I looked for a crystal among 11 crystals of space group R32 with a formation energy of -2.63 eV/atom, give or take 0.10 eV/atom. Each candidate was calculated in turn with PBE in GPAW. From earlier calculations I have the mean nearest-neighbour distance for every candidate:

\begin{tabular}{lr}
\hline
candidate & mean nearest-neighbour distance (Å) \\
\hline
BaSnO3 & 2.216 \\
YAl2InO6 & 1.966 \\
Zr3Te2S & 2.810 \\
VFeO3 & 1.958 \\
ScInO3 & 2.113 \\
Ga7Te10 & 2.634 \\
SrTiAl2O6 & 1.920 \\
GaInTe3 & 2.871 \\
VCr2N3 & 2.031 \\
SnPbO3 & 2.178 \\
CaZrAl2O6 & 1.954 \\
\hline
\end{tabular}

Among crystals of space group R32, a larger mean nearest-neighbour distance has mostly gone with a higher formation energy in earlier results, so I let that guide which candidate to try.

I started with SnPbO3, which gives -1.30 eV/atom.

To bring the value down I chose CaZrAl2O6, with a smaller mean nearest-neighbour distance (1.954 Å). It gives -3.01 eV/atom.

A straight line through the last two results puts the target at a mean nearest-neighbour distance of about 2.004 Å. The nearest candidate left is VCr2N3 (2.031 Å), and it gives -0.70 eV/atom.

By a straight line through the two latest results, the target lies near a mean nearest-neighbour distance of 1.967 Å. So next is YAl2InO6, at 1.966 Å: -2.70 eV/atom.

This crystal is the match, and the search is finished after four runs.